**A search over the biaxial strain in the (100) plane for a desired volume per atom in Si4Ge3Sn (Pm)**

The question considered here is which biaxial strain in the (100) plane brings the volume per atom of Si4Ge3Sn (Pm) to 23.85 Å³, to within 0.06 Å³. It is answered by calculations in VASP 6.6.1 with PBE. Runs were possible at -1.5, -0.75, 0, +0.75 and +1.5 % only, and the discussion below is confined to these settings.

The first calculation, at 0 %, gives 23.23 Å³.

At +0.75 %, the calculation gives 23.53 Å³. This setting was selected because the preceding value was too low and because stretching a crystal usually gives it more volume.

Linear estimation from the two latest runs suggests a setting of about +1.55 %. The nearest available choice, +1.5 %, is calculated next and yields 23.83 Å³.

This lies within the tolerance, and the search therefore ends after three runs.

The runs described above are collected in the table below, in the order in which they were carried out.

| strain (%) | volume per atom (Å³) |
|---|---|
| 0 | 23.23 |
| 0.75 | 23.53 |
| 1.5 | 23.83 |